## Choosing from crystals of space group Amm2 that contain copper by maximum zone-centre phonon frequency without LO shift

I looked for a crystal among 12 crystals of space group Amm2 that contain copper with a maximum zone-centre phonon frequency without LO shift of 339 cm⁻¹ within 8 cm⁻¹, calculating one candidate at a time with PET-OMat-S in UPET.

Previous calculations provide the mean nearest-neighbour distance for all candidates, as follows:

```
candidate    mean nearest-neighbour distance (Å)
In5Cu3Sn3Sb                               2.7656
Co3Cu3Bi2                                 2.5461
MnCu7Sb4                                  2.6210
CoCu                                      2.4686
Al3CoCuRu                                 2.5153
Cu3Au3Sn2                                 2.6854
Co3Cu3Sb2                                 2.5559
Al3NiCuPt                                 2.5489
La2CuPdSi4                                2.6158
NiCu5Sn2                                  2.6059
TiAl2CoCu2                                2.4987
CuAuPd4Sn2                                2.7813
```

Earlier results for crystals of space group Amm2 that contain copper point to a rule that holds for most of them: a larger mean nearest-neighbour distance goes with a lower maximum zone-centre phonon frequency without LO shift. The candidates were picked on that basis.

1. First candidate: CuAuPd4Sn2, giving 179 cm⁻¹.
2. The value is too low, so a smaller mean nearest-neighbour distance is needed. Al3NiCuPt, at 2.5489 Å, gives 334 cm⁻¹.

So this crystal is the one that was wanted, and no further candidates need to be checked.